Finding the share of Mg replaced by Zn that sets the density of states near the Fermi level of Mg (hcp)

The goal is a density of states near the Fermi level of 0.30 states/eV per atom for Mg (hcp), within 0.01 states/eV per atom. We vary the share of Mg replaced by Zn and calculate with PBE in the unnamed code. Calculations are available only at 0, 50, 75 and 100 %.

The first run, at 0 %, gives 0.39 states/eV per atom. The search began at an end of the available settings. That result exceeds the target. The next candidate is 75 %, on the only side left. It yields 0.27 states/eV per atom. The last two runs suggest, by a straight line, about 56 %. The closest setting we can use is 50 %. It yields 0.30 states/eV per atom. With 0.30 states/eV per atom at 50 %, the target of 0.30 states/eV per atom is met after three runs.